## Finding the pressure that gives BaSrTi2O6 (P4/mmm) a chosen lattice parameter c

We want the lattice parameter c of BaSrTi2O6 (P4/mmm) to come to 3.9336 Å, give or take 0.0020 Å, by changing the pressure. Each run is a calculation with rigid-ion Morse in LAMMPS 22 Jul 2025. Only the following settings are available for runs: 0, 1.5, 3 and 6 GPa.

The first run, at 0 GPa, gives 3.9560 Å.

Here pressure usually shortens the lattice parameters. With the value so far too high, that places the next run at 3 GPa, and the result there is 3.9332 Å.

The value falls within the tolerance, so no further runs are needed. In all, the search took two runs.